### Search among crystals of three elements for a target formation energy

This report tracks a search among 11 crystals of three elements for a formation energy of -0.76 eV/atom within 0.08 eV/atom, using PBEsol in VASP, one candidate per run. For each candidate, the mean nearest-neighbour distance from earlier calculations is listed below.

```
candidate         mean nearest-neighbour distance (Å)
HgCdSe2 (P3m1)                                  2.647
Al2Co3Cu3 (Amm2)                                2.489
NbInS4 (I-4)                                    2.311
Al3CoCu3 (Imm2)                                 2.479
Mg2PN3 (Cmc2_1)                                 1.783
WPb2O5 (C2/m)                                   1.986
Ti3Ru2Os (P-3m1)                                2.639
BaCu2S3 (Cmcm)                                  2.420
Sc2AlN3 (Immm)                                  2.126
Ti2GeO3 (P-6m2)                                 2.140
TiVO4 (Pc)                                      1.855
```

Earlier results for crystals of three elements show that those with a larger mean nearest-neighbour distance mostly have a higher formation energy. This guides the choice.

The first calculation, for Mg2PN3, gives -1.08 eV/atom.

Below target. The next candidate, TiVO4, has a larger mean nearest-neighbour distance of 1.855 Å and gives -2.78 eV/atom.

The result for TiVO4 runs against the rule of thumb, showing that mean nearest-neighbour distance is not the only factor. We continue. Since the value is too low, we pick Ti3Ru2Os, whose mean nearest-neighbour distance is larger at 2.639 Å. The result is -0.75 eV/atom.

With the target, -0.76 eV/atom, met, this is the crystal sought. The search ends after three runs.